Using PBEsol in GPAW, I search for the biaxial strain in the (001) plane at which the density of Al2SbAs (P-4m2) equals 3.903 g/cm³, within 0.005 g/cm³. The settings at which I am able to carry out runs are 0, +1, +2 and +3 %.

At 0 % the calculation gives 4.014 g/cm³. My result is too high at this point. Since stretching a crystal usually lowers its density, the next setting should be +1 %. It gives 3.976 g/cm³.

A linear estimate based on the last two runs gives about +2.9 %. Since +3 % is the nearest setting available, I run it and find 3.906 g/cm³. With this I have reached 3.903 g/cm³ within the tolerance, after three runs in all.